We search among 12 films with (11-20) faces for one with an electron affinity of 3.96 eV within 0.05 eV, computing one candidate at a time with PBEsol in VASP 6.6.1. The crystal structures stem from an earlier relaxation with PBE. We take the band gap of each candidate from earlier calculations and collect it in the table below.

```json
[
  {"candidate": "Sn4PbTe2S3(11-20)", "crystal structure": "R3m", "film": "8.6 Å", "band gap (eV)": 0.9},
  {"candidate": "CdPbTeS(11-20)", "crystal structure": "R3m", "film": "4.3 Å", "band gap (eV)": 2.1},
  {"candidate": "ZnHg4Se5(11-20)", "crystal structure": "R3m", "film": "8.7 Å", "band gap (eV)": 0.7},
  {"candidate": "YAl2InN4(11-20)", "crystal structure": "P3m1", "film": "8.5 Å", "band gap (eV)": 1.3},
  {"candidate": "MgZnSe2(11-20)", "crystal structure": "R3m", "film": "16.6 Å", "band gap (eV)": 1.8},
  {"candidate": "Cd2TeSe(11-20)", "crystal structure": "P3m1", "film": "11.3 Å", "band gap (eV)": 1.2},
  {"candidate": "AlN(11-20)", "crystal structure": "wurtzite", "film": "7.8 Å", "band gap (eV)": 2.6},
  {"candidate": "SiGeSn2(11-20)", "crystal structure": "P3m1", "film": "8.6 Å, H-capped", "band gap (eV)": 0.9},
  {"candidate": "ScInN2(11-20)", "crystal structure": "R-3m", "film": "9.9 Å", "band gap (eV)": 0.4},
  {"candidate": "MgCdTe2(11-20)", "crystal structure": "P3m1", "film": "4.6 Å", "band gap (eV)": 2.5},
  {"candidate": "SiGe(11-20)", "crystal structure": "P-3m1", "film": "9.9 Å, H-capped", "band gap (eV)": 1.0},
  {"candidate": "KScTeS(11-20)", "crystal structure": "R3m", "film": "8.1 Å", "band gap (eV)": 1.6}
]
```

Among films with (11-20) faces, a larger band gap has mostly gone together with a smaller electron affinity in earlier results, and the search makes use of this. Candidate one is SiGe(11-20), which yields 3.51 eV. Too low. Next comes ScInN2(11-20), with a smaller band gap of 0.4 eV. We obtain 3.95 eV. This crystal matches the target of 3.96 eV, and the search stops after two runs.